Which of 11 crystals of space group P1 has a band gap of 2.5 eV, within 0.1 eV? To answer this, PBEsol calculations in VASP 6.6.1 were run for one candidate at a time. The table below gives the known mean atomic mass of every candidate.

\begin{tabular}{lr}
\hline
candidate & mean atomic mass (u) \\
\hline
GePbBi2Te5 & 148.4 \\
SiGe10Pb & 80.1 \\
Li3AgC2O6 & 20.7 \\
Co3Cu2Ag2Rh & 77.8 \\
ZnCd2HgS4 & 77.4 \\
Mg2Ag4Ge2Te7S & 96.9 \\
Cd4Si3GeAs4P4 & 64.4 \\
Al3Ga2In6BSb12 & 99.2 \\
SiGeO4 & 27.5 \\
AlBP2 & 24.9 \\
B3PC6N2 & 13.6 \\
\hline
\end{tabular}

The search drew on earlier results for crystals of space group P1, in which a higher mean atomic mass mostly coincided with a smaller band gap.

1. First, ZnCd2HgS4 was calculated. Its band gap came out as 0.7 eV.
2. The result lay below the target. The next candidate, Li3AgC2O6, had a lower mean atomic mass (20.7 u) and gave 2.5 eV.

This was the crystal sought, and the search for 2.5 eV ended after two runs.